Target: a minimum direct gap of 3.52 eV, within 0.10 eV, among 9 crystals that contain beryllium. Calculations run one candidate at a time, with revPBE in SIESTA 5.4.2.

Known volume per atom of the candidates, taken from earlier calculations:

```
candidate           volume per atom (Å³)
La2BeSnO6 (R-3)                    12.34
BeTe (zinc blende)                 22.80
BeCd2HgS4 (Pm)                     23.46
BeTe (wurtzite)                    23.00
BeCd2HgSe4 (Pm)                    27.17
BeSe (zinc blende)                 17.45
ZnBeCd2Se4 (Pm)                    25.85
BeSe (wurtzite)                    17.71
ZnBeSe2 (P3m1)                     21.44
```

The choice follows earlier results for crystals that contain beryllium: those with a larger volume per atom mostly have a smaller minimum direct gap.

1. The search begins with BeSe (zinc blende), whose minimum direct gap is 4.50 eV.
2. Since the value is too high, BeTe (zinc blende) is tried next for its larger volume per atom of 22.80 Å³. It gives 3.66 eV.
3. A linear estimate from the last two results points to a volume per atom near 23.69 Å³. The closest remaining candidate is BeCd2HgS4, at 23.46 Å³, which gives 1.17 eV.
4. To raise the result, the next crystal has a smaller volume per atom: BeTe (wurtzite), at 23.00 Å³. Its calculation gives 3.46 eV.

Close enough to 3.52 eV, so this crystal is the one looked for.